## Tuning the band gap of CaCO3 (Pnma) through the share of Ca replaced by Cd

At which share of Ca replaced by Cd does the band gap of CaCO3 (Pnma) come to 4.940 eV, within 0.100 eV? Calculations with HSE06@PBE in GPAW answer this. Before these calculations, the crystal structures had been relaxed with r2SCAN. At present, the runs are limited to 0, 25, 50, 75 and 100 %.

A first calculation at 25 % yields 6.065 eV. This is too high, and one run does not show which way to go, so a second run follows at 0 %. It gives 7.008 eV. A straight line through the last two runs reaches the target at about 55 %. The nearest available setting is 50 %, which gives 5.687 eV. A linear estimate from the previous two runs gives about 78 %. Next comes 75 %, the nearest available setting, with 4.972 eV. With the target of 4.940 eV met within the tolerance, the search ends.